Finding the right biaxial strain in the (0001) plane for the strain normal to the plane of Ga2InBi3 (P3m1)

We looked for the biaxial strain in the (0001) plane that brings the strain normal to the plane of Ga2InBi3 (P3m1) to -1.2 %, with a tolerance of 0.1 %, using PBEsol in GPAW 26.7.0. The calculations could be done at -1.6, -0.8, +0.8 and +1.6 % only.

We started at -0.8 % and got 0.6 %. So far the value is too high. We know that a crystal that is stretched in a plane usually gets thinner across it, so the next step was +0.8 %, which gave -0.6 %. The linear estimate from the last two runs is about +1.60 %. We used +1.6 %, the nearest available setting, which gives -1.2 %. We stopped here, since this result is within the tolerance. In total the search took three runs.

The table below lists all the runs described above, in the order in which they were made.

| strain (%) | normal strain (%) |
|---|---|
| -0.8 | 0.6 |
| 0.8 | -0.6 |
| 1.6 | -1.2 |